Lattice parameter c of SiS2 (CdI2 type) as a function of share of S replaced by Se

The share of S replaced by Se is sought at which the lattice parameter c of SiS2 (CdI2 type) comes to 6.01 Å, to within 0.02 Å. Runs use rVV10 with VASP. The entries for this crystal cover 0, 25, 50, 87.5 and 100 % and no other settings.

A first calculation at 100 % yields 6.13 Å.

A value above the target at the end of the range leaves only one direction open. The run with 87.5 % comes next and gives 6.11 Å.

The last two results, joined by a straight line, point to about 25 %. At 25 %, the nearest setting, the result is 5.94 Å.

By linear estimate from the last two runs, the target lies near 51 %. The run at 50 %, the closest setting available, gives 6.02 Å.

The result lies within the tolerance, and the search stops here.